Aim: the biaxial strain in the (001) plane that brings the density of Pd4Se (P-42_1c) to 10.82 g/cm³, within 0.01 g/cm³. Method: PBEsol in GPAW 26.7.0. My calculations are restricted to the settings -1, -0.5, 0, +0.5 and +1 %, so I cannot evaluate any value in between.

I start at -1 %. The result is 10.94 g/cm³.

So far the value is too high. It is known that stretching a crystal usually lowers its density. I therefore choose 0 % as the next setting and obtain 10.88 g/cm³.

A straight line through the last two runs reaches the target at about +1.00 %. The nearest available setting is +1 %, which gives 10.82 g/cm³.

The result lies within the tolerance. I end the search after three runs.